**Finding the biaxial strain in the (0001) plane that gives SiC4 (R3m) a chosen minimum direct gap**

The aim here is to find the biaxial strain in the (0001) plane that gives SiC4 (R3m) a minimum direct gap of 3.277 eV within 0.030 eV. All calculations were done with r2SCAN in VASP 6.6.1. The structures used here are those obtained from an earlier relaxation with PBE. Only -2, -1, 0, +1 and +2 % can be used as settings.

The first run, at 0 %, gives 3.010 eV. Because the result is too low and a single point gives no direction, the next run was at +2 %. It yields 3.288 eV. That is close enough to the target of 3.277 eV, and no further runs were needed. An interpolation between the runs places exactly 3.277 eV at about +1.92 %.